We want to find, among 15 films with (11-20) faces, one with a surface energy of 2.3 J/m², give or take 0.1 J/m². I calculate the surface energy with PET-OMat-S in UPET for one candidate after the other.

For reference, these are the mean nearest-neighbour distances of the candidates, known from earlier calculations:

```
candidate	crystal structure	film	mean nearest-neighbour distance (Å)
Ag2BrCl(11-20)	R-3m	6.1 Å	2.77
Cd5Se2S3(11-20)	R3m	4.3 Å	2.52
Sc2Te2Se(11-20)	P-6m2	4.4 Å	2.70
Ga2BiAs(11-20)	R3m	4.2 Å	2.52
Na3I2Br(11-20)	P-6m2	8.6 Å	3.00
TaNbC2(11-20)	R-3m	6.3 Å	2.14
Pb5TeSeS3(11-20)	R3m	4.3 Å	2.79
CoPd(11-20)	R-3m	6.7 Å	2.51
V2PC(11-20)	P6_3/mmc	6.1 Å	2.10
Ge2Sn3C(11-20)	P3m1	8.1 Å	2.44
Ni2AsI(11-20)	P-6m2	7.5 Å	2.41
MgZnHgTe3(11-20)	P3m1	11.2 Å	2.72
Al6CoCu2Ag(11-20)	P3m1	8.3 Å	2.45
ScInCu(11-20)	P6_3/mmc	4.5 Å	2.78
Zn4SeS3(11-20)	P3m1	3.8 Å	2.29
```

In earlier results for films with (11-20) faces, the ones with a larger mean nearest-neighbour distance were mostly the ones whose surface energy was lower, and that guided the order of the search. I started with Na3I2Br(11-20), which gave 0.1 J/m². The result lies below the target. The next candidate was Ni2AsI(11-20), with a smaller mean nearest-neighbour distance of 2.41 Å, and it gave 0.3 J/m². That is too low, so the next candidate has a smaller mean nearest-neighbour distance: V2PC(11-20), with 2.10 Å. It gave 2.3 J/m². Since that is close enough to 2.3 J/m², this crystal is the one the search was meant to find, and the search ends after three runs.